**Selecting from crystals that contain chlorine by band gap**

Using PBE+D3(BJ) in VASP 6.6.1, we calculate the band gap of 13 crystals that contain chlorine one after the other until one reaches 2.343 eV within 0.200 eV. Earlier calculations give the formation energy of each candidate, as the following table lists.

```
candidate,structure,formation energy (eV/atom)
YTaBr3Cl5,P1,-1.662
Ca2H2BrCl,P4mm,-1.579
Ca2ZnCl6,C2/m,-2.060
YTaBr4Cl4,P2,-1.627
ZrHfBr3Cl5,P1,-1.821
Lu2Bi2AsCl,P3m1,-0.646
Rb2CaH2Cl2,P4/mmm,-1.344
TaAsCl8,P2,-1.180
NbBiCl,P3m1,-0.472
CaMgCl4,P2/m,-2.242
YZrCl2,R3m,-1.425
CuCl2,R-3m,-0.498
Bi2PICl2,Pmn2_1,-0.586
```

The choice of the next candidate follows a trend seen in earlier results for crystals that contain chlorine: a higher formation energy mostly comes with a smaller band gap. The first candidate is Rb2CaH2Cl2, and its band gap comes out as 3.671 eV. Since the result exceeds the target, the next candidate has a higher formation energy. We take Lu2Bi2AsCl (−0.646 eV/atom) and find 0.000 eV. From a linear estimate through the last two points, the target requires a formation energy near −1.091 eV/atom. The nearest remaining candidate is TaAsCl8, at −1.180 eV/atom, which gives 2.272 eV. With this crystal the search reaches its goal. It takes three runs in all.